There are 11 films with (100) faces. We need one with a work function of 4.0 eV within 0.2 eV. Each candidate is run separately with revPBE in SIESTA 5.4.2.

Mean nearest-neighbour distance for each candidate, known from earlier calculations:

| candidate | crystal structure | film | mean nearest-neighbour distance (Å) |
|---|---|---|---|
| CsBa3Sr(100) | – | 11 Å, Cs at the surface | 4.195 |
| Ba3SrLa(100) | – | 11 Å, La at the surface | 3.995 |
| CuAgAuPt3(100) | – | 9 Å, Ag at the surface | 2.713 |
| Pt2Si(100) | I4/mmm | 9.9 Å | 2.478 |
| NiCuAuPt3(100) | – | 9 Å, Ni at the surface | 2.582 |
| LaCuSbO(100) | P4/nmm | 8.2 Å | 2.441 |
| CuAu2Pt3(100) | – | 9 Å, Au at the surface | 2.719 |
| Ba3SrCa(100) | – | 11 Å, Ca at the surface | 4.041 |
| ZrCo2Si2(100) | I4/mmm | 5.6 Å | 2.356 |
| HfNi2Si2(100) | I4/mmm | 7.5 Å | 2.376 |
| Ba4Sr(100) | – | 11 Å, Ba at the surface | 4.127 |

In earlier results for films with (100) faces, mean nearest-neighbour distance and work function mostly move in opposite directions. A larger mean nearest-neighbour distance points to a smaller work function. The next candidate is picked on that basis. The first run is on LaCuSbO(100). It gives 2.7 eV. The value falls short. A crystal with a smaller mean nearest-neighbour distance should help. ZrCo2Si2(100), at 2.356 Å, gives 4.1 eV. This is the crystal in question, and the search is done.